I wanted to find the pressure at which the lattice parameter b of Ta3Ru5W2 (P2/m) reaches 2.974 Å, within 0.003 Å, using PBE calculations in VASP. Only the settings 0, 4, 8, 12 and 16 GPa are open to me for calculations.

I started at 0 GPa and obtained 3.001 Å. So far the result is too high. It is known that pressure usually shortens the lattice parameters. On that basis I continued with 4 GPa, which gave 2.986 Å.

The linear estimate from the two latest runs is 7.2 GPa. Taking the nearest setting, 8 GPa, I obtained 2.972 Å. The result lies within the tolerance of the target, so no further runs are needed.